To determine the biaxial strain in the (001) plane that gives YSc2Al2N5 (C2/m) a strain normal to the plane of -0.402 % (within 0.040 %), I performed calculations with PBEsol in VASP. The available data are limited to the settings -1, -0.5, +0.5 and +1 %.

The first run, at -0.5 %, gives 0.210 %.

The search has so far produced a value that is too high. As a crystal that is stretched in a plane usually gets thinner across it, the setting to try next is +0.5 %. Its result is -0.210 %.

The straight line through the previous two results meets the target near +0.96 %. I chose +1 % as the closest setting and obtained -0.418 %.

With this result inside the tolerance, no further runs are needed. The search took three runs.